**The density of NaMoO3 (R-3c) as a function of biaxial strain in the (0001) plane**

Calculations with PBEsol, run in Quantum ESPRESSO 7.5, were set up to find the biaxial strain in the (0001) plane at which the density of NaMoO3 (R-3c) reached 4.79 g/cm³, give or take 0.01 g/cm³. Only a fixed set of settings was available for the simulations: -0.5, 0, +0.5 and +1 %.

A first calculation at 0 % yielded 4.86 g/cm³. The value so far was too high. Since stretching a crystal usually lowers its density, the next run used +0.5 %, which gave 4.83 g/cm³. A linear estimate from the last two runs put the target near +1.17 %, so the run was made at +1 %, the closest setting available. It gave 4.80 g/cm³. That was close enough to 4.79 g/cm³, and the search ended after three runs.

The following table gathers the runs described so far, from first to last.

| strain (%) | density (g/cm³) |
|---|---|
| 0 | 4.86 |
| 0.5 | 4.83 |
| 1 | 4.80 |